## Which of the crystals that contain tantalum meets a target Young's modulus

The aim is to find, among 12 crystals that contain tantalum, one with a Young's modulus of 459.7 GPa, within 10.0 GPa. Candidates are calculated one by one with PBEsol in the unnamed plane-wave code. The table lists the volume per atom for each candidate, taken from earlier calculations.

| candidate | structure | volume per atom (Å³) |
|---|---|---|
| TaAl3Rh2 | P4mm | 14.4 |
| TaNbN2 | Cmc2_1 | 10.6 |
| Ti2TaAl5 | P4/mmm | 15.8 |
| TaNbSi4 | P4/mmm | 14.4 |
| Ta3Nb | P4/mmm | 17.6 |
| TiTa8NbMo2 | P-1 | 17.1 |
| TiTaAl5Mo | P4/mmm | 15.6 |
| Ta2WCN2 | Pm | 11.1 |
| YTiTa2O8 | C2 | 11.2 |
| TaCo2Cu | P4/mmm | 11.9 |
| TaGa3 | I4/mmm | 15.4 |
| TaWMoN3 | P3m1 | 10.2 |

Within crystals that contain tantalum, earlier results indicate that the Young's modulus is mostly lower where the volume per atom is larger. This guides which candidate comes next.

First calculated is TaWMoN3: 478.8 GPa. Since the result lies above the target, TaNbN2 comes next, with a larger volume per atom of 10.6 Å³. Its value is 592.4 GPa. Contrary to the rule, the result for TaNbN2 is further from the target. Other factors besides the volume per atom play a part, and the search proceeds. A larger volume per atom should lower the result, so TaAl3Rh2 (14.4 Å³) follows and gives 194.7 GPa. A straight line through the last two results puts the target at a volume per atom of about 11.9 Å³. Of the remaining candidates, TaCo2Cu comes nearest, at 11.9 Å³, and gives 306.4 GPa. Since the result lies below the target, Ta2WCN2 comes next, with a smaller volume per atom of 11.1 Å³. Its value is 466.4 GPa. That matches the target of 459.7 GPa, so this is the crystal sought. The search ends after five runs.